I look among 15 crystals of space group P4/mmm that contain selenium for one with a Young's modulus of 26.5 GPa, within 2.0 GPa. Each candidate is calculated separately with PET-OMat-S in UPET 0.3.1. For each candidate, the formation energy is known from earlier work, and I collect the values in the following table.

\begin{tabular}{lr}
\hline
candidate & formation energy (eV/atom) \\
\hline
Sn2Pb2TeSe2S & -0.43 \\
Pb4TeSe2S & -0.50 \\
SnPbSe2 & -0.50 \\
ZrVSe4 & -0.67 \\
AlGeAsSe & -0.19 \\
MgHgTeSe & -0.47 \\
LiPSe2 & -0.35 \\
GeSnTeSe & -0.18 \\
PtGeTeSe & -0.14 \\
Cd4Te2SeS & -0.33 \\
Na4SrSe2I2 & -1.29 \\
AlTlSeS & -0.24 \\
Zn2Ge2Te3Se & -0.16 \\
Hg4TeSe2S & 0.00 \\
SrLi4Se2I2 & -1.37 \\
\hline
\end{tabular}

Earlier results for crystals of space group P4/mmm that contain selenium show that those with a higher formation energy mostly have a higher Young's modulus. I use this to choose the next candidate.

1. I start with GeSnTeSe. The calculation gives 62.7 GPa.
2. Too high. The next candidate should have a lower formation energy, so I pick Pb4TeSe2S (−0.50 eV/atom), which gives 52.2 GPa.
3. I draw a straight line through the last two points and read off a formation energy of about −1.28 eV/atom. Among those left, Na4SrSe2I2 (−1.29 eV/atom) is nearest, and I get 15.5 GPa.
4. This is too low, so I take a crystal with a higher formation energy next: ZrVSe4, whose formation energy is −0.67 eV/atom. It gives 26.0 GPa.

The result for ZrVSe4 is 26.0 GPa, which meets the target. I stop here after four runs.